Which strain along [010] under uniaxial stress gives HfS3 (P2_1/m) a band gap of 0.92 eV? We accept results within 0.01 eV. The calculations use VASP 6.6.1 with PBEsol. The crystal structures were relaxed beforehand with HSE06+D3. We can only run the calculation at -0.5, 0, +0.5 and +1 %. No other settings are available.

At 0 %, the first run gives 0.94 eV.

Too high. With only one point, the direction is unclear. A run at -0.5 % gives 0.89 eV. We end with the pair -0.5 % and 0 %. They are neighbours, and their results lie on either side of 0.92 eV. Neither is within the tolerance. The closer one is 0 %, at 0.94 eV. Along a straight line between the two results, the target would be reached at about -0.20 %.